Here the task is to tune the biaxial strain in the (001) plane until the minimum direct gap of Si3Ge3N8 (Pm) is 3.79 eV, within 0.01 eV. The runs are done with LDA in CP2K. The structures used here come from an earlier relaxation with r2SCAN. You can only run the calculation at the following settings: -1.5, -0.75, 0, +0.75 and +1.5 %.

At 0 %, the first calculation gives 3.68 eV. That is too low. One run does not show which way to go, so the second run is at -0.75 %. It gives 3.75 eV. From a straight line through the last two points, the target should lie near -1.18 %. The closest setting we can use is -1.5 %, and there the result is 3.79 eV. That meets the target of 3.79 eV within the tolerance, and the search ends.